We search 10 crystals that contain titanium for a longitudinal speed of sound of 7.18 km/s, with a tolerance of 0.10 km/s, calculating one candidate at a time with MACE-MPA-0 in MACE. The following table gives the known mean atomic mass for each candidate.

```
candidate       structure  mean atomic mass (u)
Ti2MnAl2FePt2       P-4m2                 81.33
Ti3Al2MoN2           P3m1                 40.19
TiAl4Co              Amm2                 35.79
Ba2Ti2S5O          I4/mmm                 54.67
TiPt3          Cu3Au type                158.28
HfTiTa2Si4            R3m                 87.57
ZrTiW12              Cmmm                167.51
TiO2             P4_2/mnm                 26.62
TiGe2SnO6             R3m                 40.78
Ti4Pt4SnPb3         P-43m                142.67
```

Previous work on crystals that contain titanium shows that a higher mean atomic mass mostly comes with a lower longitudinal speed of sound, which gives us a sensible order in which to try the candidates.

The first candidate is TiGe2SnO6, whose longitudinal speed of sound comes out at 4.76 km/s. This is too low, so the next candidate should have a lower mean atomic mass: TiO2, with 26.62 u. It gives 9.02 km/s. A linear estimate from the last two results suggests a mean atomic mass of about 32.74 u. Among those left, TiAl4Co is nearest, with 35.79 u. Its result is 6.95 km/s. After three runs, the search stops without a match. Judging by the results so far and the rule that guided the search, the crystal we want should have a mean atomic mass between 26.62 u and 35.79 u, but none of the untried candidates falls in that range. The closest result was that of TiAl4Co, at 6.95 km/s.